Among 12 crystals that contain cerium, the aim was to find one with a formation energy of -0.6905 eV/atom, within 0.1000 eV/atom. Each candidate was calculated separately with PBEsol in GPAW 26.7.0. Earlier calculations had given the mean nearest-neighbour distance for each candidate, as shown in the following table.

```
candidate           mean nearest-neighbour distance (Å)
CeIr3B (Pm-3m)                                    2.284
CeHfO4 (P4/mmm)                                   2.234
LaCeCu4 (F-43m)                                   2.772
CaCeFe2O6 (R32)                                   1.994
Ce2SnO6 (P-3m1)                                   2.248
Ba2CeSnO6 (P4/mmm)                                2.273
Ce2TiAlO6 (P4/mmm)                                2.048
CePt2Si2 (P4/nmm)                                 2.576
CeZrNi4 (F-43m)                                   2.603
CeIn3Cd2Rh (P-4m2)                                2.854
CePt (CsCl type)                                  3.041
CePt (R-3m)                                       2.911
```

The choice was guided by earlier results for crystals that contain cerium, in which a larger mean nearest-neighbour distance was mostly found together with a higher formation energy.

The first calculation was for CaCeFe2O6, and the result was -2.2717 eV/atom. To bring the value up, a candidate with a larger mean nearest-neighbour distance was needed. The choice was CePt2Si2, at 2.576 Å, and its result was -1.0980 eV/atom. The last two results, joined by a straight line, pointed to a mean nearest-neighbour distance of about 2.778 Å. The next candidate was therefore LaCeCu4, with 2.772 Å, and it gave -0.0369 eV/atom. A linear estimate based on the last two results gave a mean nearest-neighbour distance of about 2.651 Å. The closest remaining candidate, CeZrNi4 at 2.603 Å, gave -0.3525 eV/atom. In total, four runs were made. Judging from the results and the rule used for the search, the mean nearest-neighbour distance of the wanted crystal was expected to lie between 2.576 Å and 2.603 Å. None of the remaining candidates had a mean nearest-neighbour distance in this range, so the search ended there. The closest value had been -0.3525 eV/atom, obtained for CeZrNi4.